We now ask at which biaxial strain in the (0001) plane the volume per atom of Zn5Hg2TeS6 (R3m) reaches 23.659 Å³, to within 0.060 Å³, and we answer this with calculations using SevenNet-l3i5 in SevenNet 0.13.0. The calculations, however, can be carried out only at -2, -1, 0, +1 and +2 %, so any answer has to come from among these settings.

At +2 %, the first calculation gives a value of 23.985 Å³.

We know that stretching a crystal usually gives it more volume. With the current value too high, this points us toward 0 %, and the run there gives 23.405 Å³.

By a linear estimate from the last two runs, the target should lie at about +0.9 %. The run at +1 %, the nearest setting available, gives 23.696 Å³.

The run at +1 % gives 23.696 Å³, which meets the target, so we stop here after three runs.